This search concerned the biaxial strain in the (0001) plane needed for La3AgGeS7 (P6_3) to reach a strain normal to the plane of 1.9 %, within 0.2 %. The strain normal to the plane was calculated with r2SCAN, using VASP 6.6.1. Runs could be performed only at -2, -1, +1 and +2 %.

The first run, at -1 %, gave 0.9 %. Because a crystal that is stretched in a plane usually gets thinner across it, and the value obtained so far was too low, the appropriate next setting was -2 %. It gave 2.0 %. The search was therefore finished, having reached 1.9 % within the tolerance. By interpolation between the runs, the value of exactly 1.9 % would have been obtained at about -1.91 %.